Search over biaxial strain in the (0001) plane for the target density of MnGaPt (P6_3/mmc)

For MnGaPt (P6_3/mmc), we vary the biaxial strain in the (0001) plane and calculate the density with LDA in GPAW until it meets 13.24 g/cm³, within 0.02 g/cm³. We can run calculations only at -2.4, -1.6, -0.8 and 0 %.

The first run, at -0.8 %, gives 12.99 g/cm³. Because stretching a crystal usually lowers its density, a result that is too low points to -1.6 % as the next setting. That run gives 13.12 g/cm³. A straight line through the last two runs reaches the target at about -2.34 %. The nearest available setting is -2.4 %, which gives 13.25 g/cm³. This value falls within the tolerance, and the search concludes.